Calculations with MACE-MPA-0 in MACE, done one candidate at a time, are used to find which of 9 crystals that contain carbon has a Young's modulus of 83.2 GPa within 9.0 GPa. Below, the formation energy of each candidate is given as found in earlier calculations.

| candidate | structure | formation energy (eV/atom) |
|---|---|---|
| Zr3Ti3V2C4N4 | P2/m | -1.1789 |
| Zr2HfCN2 | P-3m1 | -1.5274 |
| VWC2 | R3m | 0.1683 |
| TiMoCN | P4mm | -0.7676 |
| TiTaNb2C4 | P4/mmm | -0.6816 |
| NbSiC2 | R3m | 0.0548 |
| WSiC2 | P-4m2 | 0.2316 |
| Nb2SbC | P6_3/mmc | -0.4633 |
| V4ZnPbC2 | P-6m2 | -0.2649 |

Among crystals that contain carbon, a higher formation energy has mostly gone with a lower Young's modulus in earlier results, and the search uses this to choose. The search opens with Zr2HfCN2, whose Young's modulus comes out as 397.9 GPa. Too high a value calls for a higher formation energy. The candidate V4ZnPbC2, with -0.2649 eV/atom, is calculated next and gives 177.3 GPa. Since the result exceeds the target, VWC2 follows, its formation energy being higher at 0.1683 eV/atom. The result is 89.3 GPa. This crystal matches the target of 83.2 GPa and is the one that was looked for. The search ends after three runs.